Using EAM in LAMMPS 22 Jul 2025, the share of Ti replaced by Ag is varied until the density of Ti (hcp) lies within 0.3 g/cm³ of 4.4 g/cm³. The available settings were limited to 0, 25, 62.5, 75 and 100 %.

At 62.5 %, the first run yields 8.1 g/cm³. A second run at 100 % is needed, because the value is too high and one point alone does not show the direction. It gives 10.4 g/cm³.

From a linear estimate through the last two runs, the target lies near 2 %, so the next run is at 0 %, the closest setting available. It gives 4.4 g/cm³. With this value inside the tolerance, the search stops after three runs.